Target: a maximum zone-centre phonon frequency without LO shift of 94.24 cm⁻¹ ± 10.00 cm⁻¹. Candidates: 11 crystals of space group P4/mmm. Method: PBEsol, VASP, one candidate per run.

Earlier calculations give the following values of volume per atom for the candidates.

```
candidate	volume per atom (Å³)
ZnAl6Hg	16.8
CdCoO2	11.3
Cs3I2Br	43.4
Ta3Ru2W	15.9
Y2GaAg	22.4
Co2PtSi3	11.6
TaRhRu2	14.3
Ga2Ru	16.6
Al4CoIr	15.8
ZnCo2Sn	13.0
Al3Ag	16.3
```

Earlier work on crystals of space group P4/mmm shows that a larger volume per atom is mostly found together with a lower maximum zone-centre phonon frequency without LO shift, and this is used to direct the search. The first candidate is Ga2Ru, and its maximum zone-centre phonon frequency without LO shift comes out at 282.85 cm⁻¹. The result exceeds the target. The next candidate therefore has a larger volume per atom: Y2GaAg (22.4 Å³), which gives 157.04 cm⁻¹. Above target. Next: Cs3I2Br, larger volume per atom (43.4 Å³). Result: 88.02 cm⁻¹. The crystal sought has thus been found, and the search is complete.